Using vdW-DF-C09 in SIESTA 5.4.2, candidates among 13 crystals of space group R3m are calculated one by one until one has a volume per atom within 0.800 Å³ of 31.555 Å³. Known in advance is the mean atomic mass of every candidate:

\begin{tabular}{lr}
\hline
candidate & mean atomic mass (u) \\
\hline
Ge3N2 & 49.18 \\
GaSe & 74.35 \\
In5As2P3 & 81.69 \\
InSb3Te6 & 124.57 \\
GaIn4Sb2As3 & 99.73 \\
InSb3S6 & 67.25 \\
Al5As2P3 & 37.77 \\
SiC & 20.05 \\
SiSn3 & 96.05 \\
GaIn3As2N2 & 74.01 \\
MoSe2 & 84.63 \\
Mo3N2 & 63.17 \\
Ga5As2P3 & 59.14 \\
\hline
\end{tabular}

Guide for the choice: in earlier results for crystals of space group R3m, the volume per atom is mostly larger where the mean atomic mass is higher. Starting with Ga5As2P3, the result is 21.704 Å³. The result lies below the target, so SiSn3, whose mean atomic mass is higher at 96.05 u, is tried. It gives 31.565 Å³. Here the crystal meets the target of 31.555 Å³, and no further candidates need checking.